Crystals of space group I4/mmm: search for a crystal with the required density

Among 9 crystals of space group I4/mmm, a crystal with a density of 7.05 g/cm³ (tolerance 0.40 g/cm³) was sought. Each candidate was calculated in turn with PBE in VASP.

Known values of the mean atomic mass for the candidates are tabulated below.

<table>
<tr><th>candidate</th><th>mean atomic mass (u)</th></tr>
<tr><td>CaLiZr2Pt12</td><td>160.65</td></tr>
<tr><td>TiNb2N3</td><td>45.95</td></tr>
<tr><td>WMo4</td><td>113.53</td></tr>
<tr><td>Nb2V3C5</td><td>39.87</td></tr>
<tr><td>SmAl2Pd2</td><td>83.43</td></tr>
<tr><td>YOs2Si2</td><td>105.11</td></tr>
<tr><td>TaW6</td><td>183.43</td></tr>
<tr><td>Ga2SeO2</td><td>50.08</td></tr>
<tr><td>SrO2</td><td>39.87</td></tr>
</table>

The candidates were ordered using a trend found in earlier results for crystals of space group I4/mmm: those with a higher mean atomic mass mostly had a higher density.

The search started with YOs2Si2, which gave 10.34 g/cm³.

To bring the value down, a lower mean atomic mass was needed. SmAl2Pd2, at 83.43 u, was calculated and returned 6.99 g/cm³.

This crystal satisfied the criterion, and the search was closed.